For NiO2 (P-3m1), the question is which biaxial strain in the (0001) plane gives a mean nearest-neighbour distance of 1.8836 Å, with a tolerance of 0.0010 Å. The runs use PBE+D3(BJ) in the unnamed code. Calculations are available only at -1.5, -0.75, 0, +0.75 and +1.5 %.

A first run at 0 % yields 1.8778 Å. So far the value is too low. It is known that stretching a crystal usually moves its atoms apart, and this points to +0.75 % as the next setting. The calculation there gives 1.8837 Å.

That is close enough to the target of 1.8836 Å, and the search stops here. To hit exactly 1.8836 Å, interpolation between the runs suggests a setting of about +0.737 %.